## Minimum direct gap across crystals that contain potassium: looking for a match

Using PBE0 in PySCF 2.15.1, I compute the minimum direct gap of one candidate after another among 9 crystals that contain potassium until one is at 1.198 eV to within 0.200 eV. Before these runs, the structures were relaxed with PBE. Known beforehand for all candidates: the mean atomic mass, as follows.

```
candidate         mean atomic mass (u)
K3Sb (P6_3/mmc)                  59.76
KAg2SbS4 (I-42m)                 63.10
K3BrCl2 (P-3m1)                  44.68
K3Bi (P6_3/mmc)                  81.57
RbKIBr (P4/mmm)                  82.84
K3BrCl2 (Immm)                   44.68
KBr (rock salt)                  59.50
KAg2PS4 (I-42m)                  51.76
KCl (rock salt)                  37.27
```

I go by a trend among crystals that contain potassium: a higher mean atomic mass usually comes with a smaller minimum direct gap.

For KAg2SbS4, the first candidate, the result is 2.625 eV. Too high. I moved to K3Bi, whose mean atomic mass is higher (81.57 u), and got 1.078 eV. This is within tolerance, so the search ends here after two runs.